### Searching films that contain phosphorus for a chosen ionisation energy

Here the goal is an ionisation energy of 5.128 eV, to within 0.050 eV, and the candidates are 14 films that contain phosphorus. Using PBE in Quantum ESPRESSO 7.5, we calculate them one at a time. Previous calculations provide a starting point: the band gap of each candidate, shown here.

| candidate | crystal structure | film | band gap (eV) |
|---|---|---|---|
| CaZrPN(11-20) | R3m | 7.1 Å | 0.8 |
| Ga2SbP(11-20) | R3m | 8.3 Å | 0.9 |
| InP(110) | – | 8 Å, P at the surface | 1.2 |
| AlGaSbP(11-20) | P3m1 | 4.1 Å | 1.6 |
| Al2In3As4P(11-20) | R3m | 6.3 Å | 0.5 |
| Al2Ga3AsP4(11-20) | R3m | 3.9 Å | 2.0 |
| GaInSbP(11-20) | R3m | 8.6 Å | 0.9 |
| Ga3In2P5(100) | Imm2 | 4.0 Å | 1.9 |
| AlIn4P5(100) | I-4 | 18.5 Å | 1.0 |
| Al4GaP5(100) | I-4 | 13.1 Å | 0.9 |
| GaP(11-20) | wurtzite | 9.7 Å | 1.6 |
| In5As2P3(100) | I-4m2 | 8.6 Å | 1.0 |
| In5AsP4(100) | Imm2 | 8.5 Å | 1.1 |
| Al4GaAsP4(010) | Cm | 7.9 Å | 1.3 |

Previous results give us a rule of thumb for films that contain phosphorus. When their band gap is larger, their ionisation energy is mostly higher too, and this guides the choice.

Our first calculation, for Al2Ga3AsP4(11-20), gives 5.695 eV. The result is above the target, so we turn to a crystal with a smaller band gap, namely AlGaSbP(11-20) (1.6 eV), which gives 5.427 eV. A straight line through the last two results puts the target at a band gap of about 1.2 eV. Of the crystals left, InP(110) comes closest, at 1.2 eV, and it gives 5.238 eV. The value lies above the target. A crystal with a smaller band gap should help, so In5AsP4(100) (1.1 eV) is next, giving 5.155 eV. That settles it: this crystal is the one we were after.